To find which of 9 crystals that contain strontium reaches an effective hole mass of 0.428 mₑ (within 0.060 mₑ), I calculated candidates one after the other using mBJ in VASP. All structures had been relaxed beforehand with PBE.

Earlier calculations already give the minimum direct gap of every candidate, listed below.

```
candidate,structure,minimum direct gap (eV)
Sr2CdP2,Ibam,1.7
SrHfTiPbO6,Pmmm,3.1
Sr2HfTiO6,Fm-3m,3.6
SrCuBiO3,Cmcm,1.6
SrZrAl2O6,I-42m,3.8
Sr2HfTiO6,P4mm,3.3
Sr2ZnP2,Ibam,1.8
Sr2HgP2,Ibam,1.1
SrSnF4,P2_1,4.8
```

Earlier results for crystals that contain strontium show that those with a larger minimum direct gap mostly have a larger effective hole mass as well, so I used that to guide the choice.

The first candidate was SrSnF4, and its effective hole mass came out as 2.132 mₑ.

That is too high, so the next candidate needed a smaller minimum direct gap: SrCuBiO3, with 1.6 eV. It gave 1.906 mₑ.

The value was above the target. Going to a smaller minimum direct gap meant Sr2HgP2, at 1.1 eV, which gave 0.419 mₑ.

This one fits, and the search ended after three runs.